### Crystals that contain phosphorus: search by Young's modulus

The goal is to find, among 12 crystals that contain phosphorus, one with a Young's modulus of 67.7 GPa ± 5.0 GPa. Each candidate is calculated with SevenNet-l3i5 in SevenNet.

The formation energy of each candidate is known from earlier calculations:

| candidate | structure | formation energy (eV/atom) |
|---|---|---|
| B6Sb3As2P | P31m | 0.19 |
| TaWMo2As2P2 | Pm | -0.48 |
| In3As2P | I-4m2 | -0.23 |
| Al4AsP3 | R3m | -0.61 |
| Ga5SbAsPN2 | Cm | -0.07 |
| In4SbAs2P | R3m | -0.18 |
| InP | rock salt | 0.00 |
| Ga4In2As5P | Cm | -0.31 |
| TaNbAsP | Imm2 | -0.80 |
| Al3Ga3As5P | Cm | -0.44 |
| Al5AsP4 | Imm2 | -0.62 |
| Al8Sb3AsP4 | R3m | -0.38 |

Previous results for crystals that contain phosphorus show formation energy and Young's modulus moving in opposite directions in most cases, with a higher formation energy usually paired with a lower Young's modulus. This guides the selection. The search begins with Al8Sb3AsP4, whose Young's modulus is 76.0 GPa. That is too high, so a crystal with a higher formation energy comes next: Ga4In2As5P, with a formation energy of -0.31 eV/atom. It gives 75.8 GPa. Above the target, so the search turns to a higher formation energy. In3As2P, at -0.23 eV/atom, yields 64.1 GPa. It is the crystal that was looked for, found after three runs.